Searching point defects in crystals that contain mercury for a target change in volume per atom

Among 9 point defects in crystals that contain mercury, one with a change in volume per atom of 1.03 %, within 0.10 %, was searched for by calculating candidates one by one with MACE-MPA-0+D3(BJ) in MACE.

Below, the candidates are listed together with their distance to the site's neighbours, taken from earlier calculations.

```
candidate      crystal structure                                                             defect  mean distance to neighbours (Å)
Zn4HgTe5                     R3m                                                             25% Al                             2.67
HgSe                      P3_221                                         Cl-doped, cell of 24 atoms                             2.75
Zn3CdHg2Te6                 P3m1                                         Al-doped, cell of 36 atoms                             2.67
Zn2CdHgSe2S2                  Pm                                         Li-doped, cell of 32 atoms                             2.41
Cd2Hg2I5Cl3                 Pmm2                                         Au-doped, cell of 24 atoms                             2.75
LiHgP                        R3m                    12.5% Se, +3% biaxial strain in the (111) plane                             2.80
CdHgBr4                    P-4m2  Al-doped, +2% biaxial strain in the (001) plane, cell of 24 atoms                             2.35
Zn2CdHgTe2Se2                 Pm                                                           12.5% Sb                             2.95
HgTe                 zinc blende                                         Ge-doped, cell of 32 atoms                             2.93
```

Guided by earlier results for point defects in crystals that contain mercury, candidates were chosen on the basis that a larger distance to the site's neighbours mostly goes with a larger change in volume per atom among them. With Cl-doped HgSe as the first candidate, the change in volume per atom is 0.35 %. The result falls short of the target. Moving to a larger distance to the site's neighbours, we calculated Ge-doped HgTe (2.93 Å) and obtained 1.02 %. With this result within the tolerance, the crystal meets the target of 1.03 %, and no further candidates were examined.